# A screen of crystals that contain lead by band gap

This brief searches 8 crystals that contain lead for one whose band gap is 3.69 eV, to within 0.10 eV. Each candidate is calculated in turn with HSE06, using VASP 6.6.1. The structures used here come from an earlier relaxation with PBE.

Each candidate is listed here with its mean atomic mass, which needs no new calculation.

| candidate | structure | mean atomic mass (u) |
|---|---|---|
| ZrAl2PbSe6 | I-42m | 82.6 |
| PbTiO3 | I4/m | 60.6 |
| HfTiPb2O6 | Amm2 | 73.7 |
| Pb6TeSe5 | P3m1 | 147.1 |
| PtPb3S8 | R-3m | 89.4 |
| SnPb3Te4 | Pm-3m | 156.3 |
| GaSnPbH | P3m1 | 99.2 |
| TiSnPb2O6 | Imm2 | 67.7 |

Earlier results for crystals that contain lead show that those with a higher mean atomic mass mostly have a smaller band gap. This guides the choice of candidates.

1. For TiSnPb2O6, the first candidate, the calculated band gap is 3.85 eV.
2. Since the value is too high, we turn to HfTiPb2O6, with a higher mean atomic mass of 73.7 u. The result is 3.62 eV.

This meets the target: HfTiPb2O6 gives 3.62 eV.